## Selecting from crystals that contain yttrium by maximum zone-centre phonon frequency without LO shift

We search among 9 crystals that contain yttrium for one with a maximum zone-centre phonon frequency without LO shift of 321 cm⁻¹ within 20 cm⁻¹, computing one candidate at a time with PET-OMat-S in UPET. For each candidate, the mean nearest-neighbour distance is known from earlier calculations. The table lists these values.

```json
[
  {"candidate": "Y2MgTe4", "structure": "P-6m2", "mean nearest-neighbour distance (Å)": 2.8911},
  {"candidate": "YNbN2", "structure": "P6_3/mmc", "mean nearest-neighbour distance (Å)": 2.2902},
  {"candidate": "Y2MgTiS6", "structure": "P-6m2", "mean nearest-neighbour distance (Å)": 2.5116},
  {"candidate": "ErYInCd", "structure": "F-43m", "mean nearest-neighbour distance (Å)": 3.2343},
  {"candidate": "YNbCS", "structure": "R3m", "mean nearest-neighbour distance (Å)": 2.3973},
  {"candidate": "Y2AsN", "structure": "P3m1", "mean nearest-neighbour distance (Å)": 2.3987},
  {"candidate": "Y4Sc3AlN8", "structure": "P2/m", "mean nearest-neighbour distance (Å)": 2.2972},
  {"candidate": "YAlAs2", "structure": "P4/mmm", "mean nearest-neighbour distance (Å)": 2.8142},
  {"candidate": "Y3Sc2BN6", "structure": "P2/m", "mean nearest-neighbour distance (Å)": 2.1501}
]
```

Among crystals that contain yttrium, a larger mean nearest-neighbour distance has mostly gone together with a lower maximum zone-centre phonon frequency without LO shift in earlier results, and the search makes use of this.

1. We start with Y2AsN. The calculation gives 478 cm⁻¹.
2. Since the result is too high, we go to a larger mean nearest-neighbour distance: YAlAs2, at 2.8142 Å, gives 226 cm⁻¹.
3. The result lies below the target. We move to a smaller mean nearest-neighbour distance and choose Y2MgTiS6 (2.5116 Å), which yields 398 cm⁻¹.

The search ends here without a match. The results so far and the search rule place the wanted mean nearest-neighbour distance between 2.5116 Å and 2.8142 Å, but none of the untried candidates falls in that range. The closest value comes from Y2MgTiS6, at 398 cm⁻¹.